### The strain along [0001] under uniaxial stress required for a given minimum direct gap of SrCa2P2O8 (R-3m)

This entry determines the strain along [0001] under uniaxial stress at which SrCa2P2O8 (R-3m) attains a minimum direct gap of 7.466 eV, within a tolerance of 0.009 eV. The calculations use HSE06@PBE and were run in GPAW 26.7.0. The crystal structures had previously been relaxed with r2SCAN, and these calculations were made on the relaxed structures. It should be understood that results can be obtained solely at 0, +1.2, +2.4 and +3.6 %.

At 0 %, the starting point, the result is 7.495 eV. The search began at a setting at the edge of the range, where the value proved too high. This leaves settings on a single side, of which +2.4 % comes next. Its result is 7.399 eV. According to a straight line through the last two points, the target lies at about +0.7 %. Of the available settings, +1.2 % is nearest. It yields 7.450 eV. For the neighbouring settings 0 % and +1.2 %, the results lie on either side of the target of 7.466 eV. Neither is close enough to it. A linear estimate puts the target at about +0.8 %, and the closest of the available settings is +1.2 %, which gives 7.450 eV.

A complete list of the runs, arranged in the order in which they were made, is given below.

| strain (%) | minimum direct gap (eV) |
|---|---|
| 0 | 7.495 |
| 2.4 | 7.399 |
| 1.2 | 7.450 |